The aim is to identify which of 11 crystals with the Heusler structure that contain lead has an elastic constant C11 of 101 GPa, within 5 GPa. The elastic constant C11 is calculated for one candidate at a time with PET-OMat-S in UPET. The formation energy of each candidate is known from earlier calculations and is listed below.

```
candidate,formation energy (eV/atom)
Li2CdPb,-0.2666
ZnNi2Pb,0.1026
VCo2Pb,0.2940
Ac2ZnPb,-0.3586
VNi2Pb,0.2211
Ni2RuPb,0.4312
LiSnPb2,-0.1071
CoAg2Pb,0.4764
FeRu2Pb,0.3930
CdCu2Pb,0.2316
Li2InPb,-0.2715
```

Among crystals with the Heusler structure that contain lead, a higher formation energy has mostly been found together with a higher elastic constant C11 in earlier results, and the search is guided accordingly.

A first calculation for CdCu2Pb gave an elastic constant C11 of 73 GPa. As the last result is too low, FeRu2Pb, with a higher formation energy (0.3930 eV/atom), was calculated next and gave 253 GPa. As the last result is too high, VCo2Pb, with a lower formation energy (0.2940 eV/atom), was calculated next and gave 163 GPa. After three runs, the search was concluded. According to the guiding rule and the values computed so far, a suitable crystal would be expected to have a formation energy in the range from 0.2316 eV/atom to 0.2940 eV/atom. None of the remaining candidates lies in this range. Of the crystals examined, CdCu2Pb came closest, with 73 GPa.